## The band gap across crystals that contain titanium: locating a target value

Sequential r2SCAN calculations in VASP 6.6.1 are used to identify, among 12 crystals that contain titanium, a crystal with a band gap of 1.810 eV within 0.100 eV. For each candidate, the mean nearest-neighbour distance is available from earlier calculations and is given in the table below.

```
candidate           mean nearest-neighbour distance (Å)
TiMo3N2 (Imm2)                                    2.092
Hf3TiO8 (I-42m)                                   1.970
Sr2TiPbO6 (Amm2)                                  2.076
HfTiO4 (Pmmn)                                     1.974
ZrTiO4 (Pmmm)                                     2.009
Hf2Ti2NbC5 (R3m)                                  2.230
ZrTi3O8 (Pm)                                      1.862
Hf3TiNb2N6 (P-3m1)                                2.208
TiTaAl3Co (Amm2)                                  2.633
TiSnO3 (I4/m)                                     1.897
TiNi2PtSi4 (Pm)                                   2.334
Ti4CN (Cmmm)                                      2.091
```

Among crystals that contain titanium, previous calculations indicate that those with a larger mean nearest-neighbour distance mostly have a smaller band gap, which is used to select the next candidate.

Initial candidate: Hf2Ti2NbC5, with 0.000 eV. The value falls short of the target. HfTiO4, whose mean nearest-neighbour distance is smaller at 1.974 Å, is calculated next. It gives 2.701 eV. Assuming a straight line through the last two results, the target lies at a mean nearest-neighbour distance of about 2.058 Å. Sr2TiPbO6 (2.076 Å) is closest and yields 1.243 eV. From a linear fit to the last two results, the target corresponds to a mean nearest-neighbour distance near 2.036 Å. ZrTiO4, at 2.009 Å, is calculated next: 2.280 eV. The search concludes with a negative result. From the values obtained and the guiding rule, the mean nearest-neighbour distance of the sought crystal is bounded by 2.009 Å and 2.076 Å. No untried candidate falls between these bounds. The closest result, 2.280 eV, was obtained for ZrTiO4, after four runs in total.